The aim is to find the biaxial strain in the (0001) plane that brings the volume per atom of Ni3N (P6_322) to 10.140 Å³, with a tolerance of 0.020 Å³. Runs were done with PBE in CP2K. It should be kept in mind that calculations are possible at -2, -1, 0, +1 and +2 % and at no other settings.

At 0 %, a value of 10.000 Å³ is obtained. The value so far is too low. Since stretching a crystal usually gives it more volume, the next run uses +1 %, which gives 10.085 Å³.

The linear estimate based on the last two points is about +1.6 %. Since +2 % is the nearest setting that can be used, it was run next and yields 10.173 Å³. No setting was found that meets the tolerance. The target of 10.140 Å³ lies between the results for the neighbouring settings +1 % and +2 %, but neither result falls within tolerance. The closest is +2 %, with 10.173 Å³. A straight line between the two results reaches the target at about +1.6 %.

The table below lists every run mentioned above, in the sequence in which the runs were made.

```
strain (%)  volume per atom (Å³)
0                         10.000
1                         10.085
2                         10.173
```